# Crystals that contain tantalum selected by their effective hole mass

Using PBE in CP2K 2026.2, we calculate the effective hole mass of 14 crystals that contain tantalum one at a time until one reaches 2.08 mₑ, within 0.08 mₑ.

For each candidate, the table below lists the band gap obtained in earlier calculations.

```
candidate	structure	band gap (eV)
TaInC2	P6_3mc	0.67
Li4TaNb3Ge4O20	Pm	3.43
Sc2TaNbO8	Immm	2.14
YTi2TaO8	I-4m2	2.66
MgTa2SnO8	Amm2	2.27
ScTaO4	C2/m	3.60
NaLiTa2O6	R32	2.97
LaZrTaO6	P312	4.30
TaInSi2O8	I-4m2	3.49
Y6TaNbO14	C2/m	3.04
TaNbAl2O8	Immm	1.58
Ta2NbSbO10	Pm	0.99
Sr2ScTaO6	Pmm2	1.55
K6TaNbS16	C2	0.66
```

The choice of candidates is guided by earlier results for crystals that contain tantalum, in which a larger band gap usually came with a larger effective hole mass.

Starting with Sr2ScTaO6, we obtain an effective hole mass of 1.52 mₑ.

This is too low, so a crystal with a larger band gap is chosen next: Sc2TaNbO8, with a band gap of 2.14 eV. It gives 2.11 mₑ.

Since this result falls within the tolerance, this is the crystal that was sought, found after two runs.